### TiNiSi (P4/nmm): setting the mean nearest-neighbour distance by thickness of a film with (100) faces

Using MACE with MACE-MPA-0, we look for the thickness of a film with (100) faces at which the mean nearest-neighbour distance of TiNiSi (P4/nmm) comes to 2.386 Å, to within 0.001 Å. At settings other than 3.6, 5.4, 7.2 and 9 Å, no runs can be done.

Starting at 9 Å yields 2.398 Å. With the first run at a limit of the range and its value too high, the remaining choices all lie on one side. The run at 5.4 Å yields 2.384 Å. Bracketed by 5.4 Å and 9 Å, the target calls for a run at 7.2 Å, which gives 2.387 Å. This falls within the tolerance, so the search for 2.386 Å ends with three runs.